The task: find the biaxial strain in the (001) plane that gives Si4Ge3Sn3 (Imm2) an in-plane stress of 0.5 GPa, within 0.1 GPa. We calculate with MACE-MPA-0 in MACE. Our data set gives results at -1.5, -0.75, +0.75 and +1.5 % only.

At −0.75 % the calculation gives −0.6 GPa.

Physics points the way here: more stretching needs more tensile stress. With the value too low, we pick +0.75 %. The result is 0.5 GPa.

This is close enough. We end the search here.